## Which biaxial strain in the (110) plane gives V2CN (P4/mmm) the wanted density

Here I determine the biaxial strain in the (110) plane at which V2CN (P4/mmm) reaches a density of 6.04 g/cm³, within 0.01 g/cm³, by calculation with PET-OMat-S in UPET. The settings available to me are -2.4, -1.6, -0.8 and 0 %, and nothing in between.

A first run at 0 % yields 5.97 g/cm³.
So far the value is too low. From physics, stretching a crystal usually lowers its density. I therefore continue with -0.8 %, and the result is 6.04 g/cm³.
I am now within the tolerance of the target and stop after two runs.